Which of 11 films that contain sulfur has an ionisation energy of 4.13 eV, within 0.06 eV? We calculate the ionisation energy for one candidate at a time with PBE in Quantum ESPRESSO. Earlier calculations give the mean nearest-neighbour distance of each candidate, as listed below.

| candidate | crystal structure | film | mean nearest-neighbour distance (Å) |
|---|---|---|---|
| Zn2Cd3Se3S2(010) | Cm | 6.2 Å | 2.44 |
| CdS(110) | zinc blende | 16.5 Å | 2.53 |
| Pb3Te2S(10-10) | P-3m1 | 3.9 Å | 2.92 |
| In2SeS(100) | Pmn2_1 | 6.1 Å | 2.51 |
| SnS2(001) | Fd-3m | 10.6 Å | 2.55 |
| Si4SO7(110) | – | 12 Å, S at the surface | 1.65 |
| Zn5Se2S3(11-20) | R3m | 5.9 Å | 2.33 |
| Zn4TeSe2S(11-20) | P3m1 | 4.1 Å | 2.38 |
| Pb3SeS2(100) | C2/m | 19.3 Å | 2.87 |
| SnPb2S3(010) | P2_1/m | 4.2 Å | 2.68 |
| Zn5Se3S2(100) | I-4m2 | 6.0 Å | 2.36 |

Earlier results for films that contain sulfur show that those with a larger mean nearest-neighbour distance mostly have a lower ionisation energy, which helps guide the choice here.

The first candidate is Zn5Se2S3(11-20), with an ionisation energy of 6.04 eV. With the result above the target, we try Pb3Te2S(10-10), whose mean nearest-neighbour distance of 2.92 Å is larger. Its result is 4.12 eV. That makes it the crystal the search was after, and it ends after two runs.